For HfTi2NbSi4 (Pmmm), the strain normal to the plane should be -1.149 %, within 0.200 %. Which biaxial strain in the (001) plane gives this? r2SCAN calculations in the unnamed code are used to find out. We can run the calculation at -2.4, -1.2, +1.2 and +2.4 % only.

The first run is at -1.2 %. It gives 1.129 %. At this point the value is too high. The next setting follows from a known fact: a crystal that is stretched in a plane usually gets thinner across it. So we take +1.2 %. This gives -1.095 %. This is within the tolerance. The search ends.